The aim was to find, among 9 crystals that contain scandium, one whose bulk modulus is 144 GPa to within 4 GPa, calculating candidates one after another with WC in GPAW. The table below lists the mean nearest-neighbour distance of each candidate, as known from earlier calculations.

<table>
<tr><th>candidate</th><th>mean nearest-neighbour distance (Å)</th></tr>
<tr><td>ScPdAs (half-Heusler)</td><td>2.626</td></tr>
<tr><td>ScNiSb (half-Heusler)</td><td>2.613</td></tr>
<tr><td>ScN (rock salt)</td><td>2.233</td></tr>
<tr><td>ScNiP (half-Heusler)</td><td>2.434</td></tr>
<tr><td>ScNiBi (half-Heusler)</td><td>2.671</td></tr>
<tr><td>ScPdP (half-Heusler)</td><td>2.571</td></tr>
<tr><td>LiSc2Co (Heusler)</td><td>2.754</td></tr>
<tr><td>ScN (zinc blende)</td><td>2.095</td></tr>
<tr><td>ScN (NiAs type)</td><td>2.260</td></tr>
</table>

For crystals that contain scandium, earlier results show a lower bulk modulus mostly where the mean nearest-neighbour distance is larger, so this trend guides the search. We started with ScN (NiAs type), which gives 200 GPa. This is too high, so we turned to a crystal with a larger mean nearest-neighbour distance: ScPdP, whose mean nearest-neighbour distance is 2.571 Å, gives 130 GPa. A straight line through the last two results puts the target at a mean nearest-neighbour distance of about 2.509 Å. Of the remaining candidates, ScNiP (2.434 Å) comes nearest, and it gives 142 GPa. The result falls within the tolerance, so this is the crystal the search was looking for.